This search looks among 10 crystals of space group Im-3m for a net spin moment per atom of 0.44 μB within 0.05 μB. Candidates are taken one by one, and each is calculated with PBE in Quantum ESPRESSO 7.5. The volume per atom of each candidate is known from earlier calculations and is listed in the table below.

```
candidate  volume per atom (Å³)
MnAl3Ni4                 12.135
MnGa4                    17.580
FeAu7                    17.440
MnAl4                    17.767
Fe5W3                    13.126
MnIn4                    24.167
Fe5Mo3                   13.075
Mn3Zn4Cu                 13.555
Au7Mo                    18.065
Fe7Ni                    11.662
```

Among crystals of space group Im-3m, a larger volume per atom has mostly gone with a smaller net spin moment per atom in earlier results. This guides which candidate to try next.

The search begins with Fe5W3, for which the net spin moment per atom is 1.12 μB.

Since the result is above the target, the next candidate should have a larger volume per atom. We choose FeAu7 (17.440 Å³), which gives 0.41 μB.

The result is within the tolerance, so this is the crystal we were looking for.